A target elastic constant C12 among crystals that contain hafnium

The aim here is to find, among 8 crystals that contain hafnium, one with an elastic constant C12 of 180.2 GPa to within 2.0 GPa. Each candidate is calculated in turn using rSCAN in VASP 6.6.1.

Earlier calculations give the mean nearest-neighbour distance of each candidate, as listed below.

```
candidate         structure  mean nearest-neighbour distance (Å)
HfN               rock salt                                2.254
HfSiC2                 P3m1                                1.943
HfPbO3     cubic perovskite                                2.228
HfNF           half-Heusler                                2.214
HfRu              CsCl type                                2.791
HfPtSi         half-Heusler                                2.625
HfPtGe         half-Heusler                                2.654
HfPt              CsCl type                                2.865
```

Looking at earlier results for crystals that contain hafnium, a larger mean nearest-neighbour distance usually comes with a higher elastic constant C12. The search makes use of this.

Our first calculation, for HfN, yields 121.5 GPa.

Since the result is below the target, the next candidate should have a larger mean nearest-neighbour distance. We pick HfPt (2.865 Å), which gives 179.3 GPa.

This is the crystal we were looking for, so the search stops here.